# Screen of molybdenum-doped crystals that contain carbon by change in volume per atom

Among 10 molybdenum-doped crystals that contain carbon, one with a change in volume per atom within 0.050 % of 0.819 % is sought. Calculations with PET-OMat-S in UPET are run for one candidate at a time. Earlier calculations give the distance to the site's neighbours for every candidate, as listed here.

| candidate | crystal structure | defect | mean distance to neighbours (Å) |
|---|---|---|---|
| ZrWC | P3m1 | Mo-doped, cell of 27 atoms | 2.18 |
| V2AlC | P6_3/mmc | Mo-doped, cell of 32 atoms | 2.08 |
| TiC | rock salt | Mo-doped, cell of 32 atoms | 2.16 |
| Ti3Ta3Al2C4 | P-3m1 | Mo-doped, cell of 48 atoms | 2.23 |
| HfNbW2C3 | R3m | Mo-doped, cell of 28 atoms | 2.16 |
| Hf4CN3 | Cmmm | Mo-doped, cell of 32 atoms | 2.29 |
| Hf2NbCN2 | P3m1 | Mo-doped, cell of 24 atoms | 2.28 |
| Zr2HfCN2 | I4mm | Mo-doped, cell of 30 atoms | 2.32 |
| TaVC2 | I4_1/amd | Mo-doped, cell of 32 atoms | 2.18 |
| Zr2Al4C5 | R-3m | Mo-doped, cell of 33 atoms | 2.32 |

Within molybdenum-doped crystals that contain carbon, earlier results point to a smaller change in volume per atom for those with a larger distance to the site's neighbours, in most cases. This serves as a guide in the search. The search begins with Mo-doped Zr2Al4C5, which gives -1.393 %. With the result too low, Mo-doped V2AlC follows, having a smaller distance to the site's neighbours of 2.08 Å. It gives 0.787 %. This is the crystal that was looked for, so the search ends here.